The question is what biaxial strain in the (0001) plane brings the Fermi velocity of ZrNbN2 (P-6m2) to 3.95 ×10⁵ m/s, give or take 0.02 ×10⁵ m/s. It is settled by PBE calculations in the unnamed code. Runs are possible only at -3, -1.5, 0, +1.5 and +3 %.

First run at 0 %: the result is 4.17 ×10⁵ m/s. The value is above the target. With only one run the direction is unclear, so -1.5 % is tried next, giving 4.35 ×10⁵ m/s.

On a linear estimate the target lies at about +1.8 %. The nearest setting that can be used is +1.5 %. It gives 4.02 ×10⁵ m/s. Right direction, too short a step. At +3 %, further on, the value is 3.96 ×10⁵ m/s. That is within the tolerance, so the search ends here.